### The strain along [111] under uniaxial stress that gives MnSi (P2_13) a chosen volume per atom

For MnSi (P2_13), the volume per atom depends on strain along [111] under uniaxial stress. The aim is a value of 11.68 Å³, within 0.01 Å³. The calculations are done with PET-OMat-S in UPET. The settings at which a calculation may be performed are restricted to -0.8, 0, +0.8 and +1.6 %.

The first result is 11.55 Å³. It comes from the run at 0 %.

So far the result was too low. It is known that stretching a crystal usually gives it more volume. That pointed to +1.6 % as the next setting. The run gave 11.68 Å³.

This is within the tolerance. The search ends here.